We seek the pressure at which Ti3WSi4 (Pm) has a mean nearest-neighbour distance of 2.4626 Å, to within 0.0020 Å, and determine it with PBE calculations in VASP. Only a discrete set of settings can be examined here, namely 0, 2.5, 5 and 7.5 GPa.

A first calculation at 0 GPa yields 2.4746 Å.

The value so far is too high. Since pressure usually brings the atoms closer together, the next setting lies on the side that corrects this, and it is 5 GPa. It gives 2.4528 Å.

A linear estimate from the last two runs places the target near 2.8 GPa. We take the nearest available setting, 2.5 GPa, and obtain 2.4633 Å.

This is close enough to the target, and no further run is needed.